To see where the volume per atom of Si (P6_3/mmc) comes to 20.43 Å³ within 0.02 Å³, I varied the strain along [11-20] under uniaxial stress and calculated each case with rSCAN in GPAW 26.7.0. I can't choose the setting freely. The runs can be done at 0, +0.8, +1.6 and +2.4 % and at no other values.

I began with 0 %, which gave 20.13 Å³. The value so far was too low. Since stretching a crystal usually gives it more volume, I knew which side to go to, and the next run at +0.8 % gave 20.23 Å³. A linear estimate from the two latest runs gives about +2.40 %. The nearest available setting is +2.4 %, and there the result was 20.43 Å³. This meets the target of 20.43 Å³ within the tolerance, and I ended the search after three runs.